Search for a given minimum direct gap among crystals that contain barium

The target is a minimum direct gap of 1.7 eV, within 0.1 eV, among 8 crystals that contain barium. Each candidate is calculated in turn with PBEsol, using Quantum ESPRESSO 7.5. Below, the candidates appear with their mean atomic mass, which is known in advance.

```
candidate               mean atomic mass (u)
BaGe3SnO9 (P-6c2)                       44.1
Ba3Y2O5F2 (I4/mmm)                      59.0
Ba2SrCaTi4O12 (I4/mmm)                  39.3
Ba10P5Br4Cl (R-3m)                      94.2
BaSnO3 (R-3)                            60.8
Ba3Sn2O7 (I4/mmm)                       63.5
BaPbO2 (Pma2)                           94.1
Ba3V4Pb3S16 (C2/m)                      67.3
```

Earlier results for crystals that contain barium show that those with a higher mean atomic mass mostly have a smaller minimum direct gap. This guides the choice among the candidates. The search opens with BaSnO3, whose minimum direct gap comes out as 3.1 eV. With the result too high, BaPbO2 is chosen for its higher mean atomic mass of 94.1 u. It returns 1.7 eV. The search ends here, since this crystal meets the target of 1.7 eV.